Among 13 crystals of three elements, we calculate the band gap of one candidate at a time with PBEsol in ABINIT 10.8.3, looking for one within 0.200 eV of 1.845 eV. For the geometry, an earlier relaxation with PBE was used.

Each candidate's mean atomic mass is known in advance, as the table shows:

| candidate | mean atomic mass (u) |
|---|---|
| MnRuSn4 (I422) | 105 |
| ZrHfO4 (P-4m2) | 56 |
| NaYbSe2 (R-3m) | 88 |
| Hf3SnO8 (P-43m) | 65 |
| YTaO4 (P2/c) | 56 |
| AgAuF4 (I4/mcm) | 63 |
| Ge3SnO8 (C2/m) | 39 |
| Ag2BrCl (P4/mmm) | 83 |
| ScTaO4 (P2/c) | 48 |
| Ga8Sb7As (F-43m) | 93 |
| YScO3 (P3m1) | 36 |
| Pb2SeS (R-3m) | 131 |
| Ti3Bi4O12 (C2/m) | 62 |

Earlier results for crystals of three elements offer a useful guide: those with a higher mean atomic mass mostly have a smaller band gap. The first candidate is YScO3, with a band gap of 3.551 eV. The result is above the target, so we turn to a crystal with a higher mean atomic mass, namely AgAuF4 (63 u), which gives 0.990 eV. That falls short of the target, which points to a lower mean atomic mass. The choice is ScTaO4, with a mean atomic mass of 48 u, and it comes out at 3.973 eV. The value lies above the target. A crystal with a higher mean atomic mass should help, so Ti3Bi4O12 (62 u) is next, giving 1.759 eV. That matches the target of 1.845 eV, so this crystal is the one the search was after.